The question is which of 14 crystals that contain scandium has a formation energy of -2.270 eV/atom, within 0.100 eV/atom. The formation energy is calculated with PBE in CP2K 2026.2, one candidate at a time. Earlier calculations give the mean nearest-neighbour distance for each candidate, as shown below.

\begin{tabular}{lrr}
\hline
candidate & structure & mean nearest-neighbour distance (Å) \\
\hline
Sc3AlInN5 & C2/m & 2.17 \\
Sc2GaN3 & P-3m1 & 2.21 \\
ScBiO3 & I4/mcm & 2.16 \\
Li2ScInO4 & I-4m2 & 2.15 \\
CaScTlN2 & R3m & 2.29 \\
ScZnInO4 & R3m & 2.06 \\
LaScIn2O6 & P-6m2 & 2.20 \\
ScInO3 & cubic perovskite & 2.20 \\
MgSc2O4 & I4/mmm & 1.89 \\
LuScAl2O6 & P-3m1 & 1.93 \\
ScAl3O6 & Cm & 1.91 \\
ScNbO4 & P2/c & 1.96 \\
YMgScOs & F-43m & 2.98 \\
Sc3Zr3FeTe2 & Amm2 & 2.83 \\
\hline
\end{tabular}

The choice was guided by earlier results for crystals that contain scandium, in which a larger mean nearest-neighbour distance usually accompanied a higher formation energy.

The initial candidate, Sc3Zr3FeTe2, has a calculated formation energy of -0.567 eV/atom. This is too high, so a crystal with a smaller mean nearest-neighbour distance is taken next: Sc2GaN3, with a mean nearest-neighbour distance of 2.21 Å. It gives -1.318 eV/atom. As the value is above the target, MgSc2O4 is chosen next for its smaller mean nearest-neighbour distance of 1.89 Å, and it gives -2.777 eV/atom. According to a linear estimate, the target corresponds to a mean nearest-neighbour distance of about 2.00 Å. The candidate closest to this among those left is ScNbO4 (1.96 Å), with a result of -3.064 eV/atom. With ScNbO4, the result moved away from the target despite the rule of thumb, a sign that the mean nearest-neighbour distance does not account for everything. Since the value falls short of the target, the next candidate is LaScIn2O6, whose mean nearest-neighbour distance is larger at 2.20 Å. Its result is -2.208 eV/atom. This crystal is therefore the one that was sought, and the search ended there.